## Pressure needed for a given minimum direct gap in ScPbPBr2 (P-6m2)

Search over pressure for ScPbPBr2 (P-6m2). Target minimum direct gap: 1.111 eV ± 0.020 eV. Method r2SCAN+rVV10, program unnamed. We can compute at 0, 1.5, 3 and 4.5 GPa, and at no setting in between.

First run at 1.5 GPa gives 1.237 eV. Above target. One run does not show which way to go, so 3 GPa is tried next: 1.124 eV. This is within tolerance of the target, so the search ends.